Candidates for a target bulk modulus among crystals of space group R32

Among 11 crystals of space group R32, one with a bulk modulus of 196 GPa, within 10 GPa, is sought. Calculations use PBEsol in the unnamed code, one candidate per run. For each candidate, volume per atom is already available from earlier calculations:

```
candidate    volume per atom (Å³)
Ag5Sn                        17.6
Ba2SrPt3Sb3                  28.0
TaW2N3                       10.2
Ni5Sn                        11.8
BaSc2B2O7                    17.5
TaMo2N3                      10.2
WTeO6                        12.3
Pd3Se2                       18.3
W5Mo3                        15.8
ScGaO3                       10.6
BaSr2Pt3Sb3                  27.1
```

Within crystals of space group R32, earlier results link a larger volume per atom to a lower bulk modulus in most cases. The selection relies on this.

First run: Ag5Sn, giving 108 GPa. Since the value falls short of the target, WTeO6 is chosen next for its smaller volume per atom of 12.3 Å³. Result: 76 GPa. The rule of thumb fails for WTeO6, whose result moved away from the target. The volume per atom is not the sole influence. Further candidates follow. Since the value falls short of the target, TaW2N3 is chosen next for its smaller volume per atom of 10.2 Å³. Result: 390 GPa. A straight line through the last two results places the target at a volume per atom of about 11.5 Å³. Of the remaining candidates, Ni5Sn is nearest, at 11.8 Å³, and gives 202 GPa. This crystal satisfies the requirement, so no further candidates are checked. Total: four runs.